Screening crystals of space group Cmmm to match a target formation energy

In this example we had 14 crystals of space group Cmmm and wanted to find one with a formation energy of -2.592 eV/atom, within 0.100 eV/atom. We calculated the formation energy with PBE in CP2K 2026.2, one candidate at a time. The following table shows the volume per atom for each candidate, taken from earlier calculations.

\begin{tabular}{lr}
\hline
candidate & volume per atom (Å³) \\
\hline
CdAuSi8 & 18.473 \\
Al4CuIr & 16.897 \\
HfSnS4 & 23.445 \\
TiSnS4 & 22.087 \\
VW3 & 15.432 \\
W2SeS6O3 & 22.249 \\
TaNbO4 & 11.991 \\
MoTe2S9 & 29.115 \\
Hf4TiTaNb2Si8 & 16.576 \\
Hf3SiO8 & 11.290 \\
ZrSnS4 & 23.909 \\
Ti2SiO & 14.177 \\
HfV3 & 15.710 \\
BaCaZr2O6 & 14.624 \\
\hline
\end{tabular}

We used a trend seen in earlier results for crystals of space group Cmmm: those with a larger volume per atom mostly had a higher formation energy. This guided which candidate we picked.

As the first candidate we took TiSnS4. The result was -0.673 eV/atom. This was too high, so next we chose a crystal with a smaller volume per atom: Ti2SiO, whose volume per atom is 14.177 Å³. It gave -1.211 eV/atom. Since the value was too high, the next candidate needed a smaller volume per atom. We took Hf3SiO8 (11.290 Å³), which gave -3.244 eV/atom. Using a linear estimate from the last two results, we expected the target at a volume per atom of about 12.216 Å³. Among the remaining candidates, TaNbO4 was nearest, at 11.991 Å³. It gave -2.575 eV/atom. This was the crystal we had been looking for, so the search stopped here.